Calculations with rev-vdW-DF2 in VASP are used to determine the pressure at which the density of WSe2 (P6_3/mmc) equals 9.57 g/cm³, within a tolerance of 0.04 g/cm³. The setup permits calculations at 0, 2, 4 and 6 GPa, and no other values can be chosen.

A first calculation is made at 0 GPa. The result is 9.18 g/cm³. It is known that pressure raises the density. With the present value too low, the search therefore continues with 4 GPa, and the result is 9.83 g/cm³.

The last two runs suggest, by a linear estimate, a setting of about 2.4 GPa. The closest one available is 2 GPa, and it yields 9.55 g/cm³. This result lies within the tolerance of the target, and the search ends here.